**Screening crystals that contain tellurium for a given bulk modulus**

The task is to find, among 16 crystals that contain tellurium, a crystal whose bulk modulus is 65 GPa within 1 GPa. Calculations with Stillinger-Weber in LAMMPS treat one candidate after another.

Known from earlier work, the mean nearest-neighbour distance of each candidate is shown below.

| candidate | structure | mean nearest-neighbour distance (Å) |
|---|---|---|
| Hg4TeSe3 | Pmm2 | 2.66 |
| Cd4HgTe5 | Imm2 | 2.80 |
| Cd2TeS | P3m1 | 2.60 |
| Zn3HgTe2SeS | P3m1 | 2.51 |
| Hg6Te4SeS | C222 | 2.68 |
| Zn8TeSe3S4 | Pm | 2.40 |
| Cd8Te6SeS | Cm | 2.69 |
| ZnCd2TeS2 | Imm2 | 2.51 |
| Hg5TeSeS3 | Imm2 | 2.59 |
| Zn2Hg4Te3S3 | Pm | 2.53 |
| Zn4CdTe5 | R3m | 2.65 |
| Zn3Te2S | Cm | 2.47 |
| Hg4TeSeS2 | P3m1 | 2.58 |
| Cd2Hg2Te3Se | R3m | 2.73 |
| Zn2CdHgTe4 | Cm | 2.68 |
| Cd3Hg3Te4S2 | Pm | 2.66 |

Among crystals that contain tellurium, a larger mean nearest-neighbour distance has mostly gone with a lower bulk modulus in earlier results, and the search uses this. We begin with Cd8Te6SeS. Its bulk modulus comes out as 46 GPa. This is too low, so a crystal with a smaller mean nearest-neighbour distance is next: Zn2Hg4Te3S3, with 2.53 Å. It gives 61 GPa. The result is below the target. We turn to ZnCd2TeS2, whose mean nearest-neighbour distance is smaller at 2.51 Å, and obtain 65 GPa. This result lies within the tolerance, which identifies the crystal being searched for.